We want to know at which share of S replaced by Se the lattice parameter c of HfS2 (CdI2 type) comes to 6.22 Å, give or take 0.02 Å. The calculations were done with PET-MAD-S 1.6+D3(BJ) in UPET. I should say that runs are possible at 0, 25, 50, 75 and 100 % and at nothing in between.

The first run was at 50 %, with a result of 6.07 Å. That is too low, and from one run alone it isn't clear which way to go, so the second run was at 100 %. It gave 6.21 Å. This result is close enough to 6.22 Å, so no further runs are needed. The search took two runs in total.